Screening of crystals of space group Amm2 for a target mean nearest-neighbour distance

This section searches 11 crystals of space group Amm2 for a mean nearest-neighbour distance of 2.72 Å within 0.03 Å, calculating one candidate at a time with PBE in the unnamed plane-wave code. The mean atomic mass of each candidate is already known and is listed in the following table.

| candidate | mean atomic mass (u) |
|---|---|
| Al3B3SbN5 | 25 |
| Ta2NbBiO10 | 59 |
| Ga3InSb4 | 101 |
| CdCu3SeS3 | 60 |
| Ga3Au | 102 |
| Zr3HfCN3 | 63 |
| TiNb5Ru7W | 100 |
| Ba2NbPbO6 | 67 |
| Al4NiCuPt2 | 78 |
| Hf3TiO8 | 59 |
| MgZnCd2S4 | 55 |

Earlier results for crystals of space group Amm2 show that those with a higher mean atomic mass mostly have a larger mean nearest-neighbour distance. This guides the choice of the next candidate.

1. The first candidate is Al4NiCuPt2, whose mean nearest-neighbour distance comes out as 2.58 Å.
2. Too low a result calls for a higher mean atomic mass. The candidate Ga3InSb4, at 101 u, gives 2.71 Å.

With this result the search among the crystals is complete, after two runs.